# Finding the pressure that gives CoNi2S4 (spinel) the wanted mean nearest-neighbour distance

The question is at which pressure the mean nearest-neighbour distance of CoNi2S4 (spinel) reaches 2.1362 Å, within 0.0030 Å. I answered it with PET-OMat-S calculations in UPET. Only 0, 4, 8 and 12 GPa are available as settings for the runs, so intermediate values can't be checked directly.

The first run, at 0 GPa, gives 2.1762 Å. As the value is too high and pressure usually brings the atoms closer together, the search shifts to 8 GPa. That run gave 2.1346 Å. That's within the tolerance, so the search is done. Between the calculated settings, interpolation puts exactly 2.1362 Å at around 7.69 GPa.